**Locating a wanted volume per atom among crystals that contain strontium**

The task is to find, among 11 crystals that contain strontium, a crystal whose volume per atom lies within 0.700 Å³ of 20.254 Å³. Candidates are calculated one after the other with PBEsol in VASP. The mean atomic mass of each candidate is already known and is listed below.

| candidate | structure | mean atomic mass (u) |
|---|---|---|
| BaSrTa2N2O4 | I-42m | 67.89 |
| SrAg2SnS4 | C2/m | 68.79 |
| Sr2CaMoO6 | I4/m | 40.73 |
| SrZnSi2O6 | C2/c | 30.52 |
| SrCaZrHfO6 | F-43m | 49.34 |
| Sr3Al6In2CdSb3 | P31m | 75.47 |
| Sr4ZrHf2SnO12 | P2/m | 55.47 |
| SrCd | R-3m | 100.02 |
| SrPb3 | R-3m | 177.30 |
| Sr3Co2Br2O5 | I4/mmm | 51.71 |
| SrPbF4 | R-3m | 61.80 |

In earlier results for crystals that contain strontium, a larger volume per atom is mostly found together with a higher mean atomic mass. This helps in picking the next candidate.

Starting with SrPb3, the calculation gives 30.565 Å³. With the value too high, a candidate with a lower mean atomic mass follows. SrCd, whose mean atomic mass is 100.02 u, gives 37.166 Å³. The result for SrCd moved away from the target, against the rule of thumb, so the mean atomic mass is not all that counts. The search continues. With the value too high, a candidate with a lower mean atomic mass follows. SrZnSi2O6, whose mean atomic mass is 30.52 u, gives 11.656 Å³. A straight line through the last two results puts the target at a mean atomic mass of about 53.94 u. Of the candidates left, Sr4ZrHf2SnO12 comes nearest (55.47 u), and it gives 13.482 Å³. The result is too low. Turning to a higher mean atomic mass, the next candidate is SrAg2SnS4 (68.79 u), which gives 20.530 Å³. This matches the target of 20.254 Å³, so the search stops with this crystal.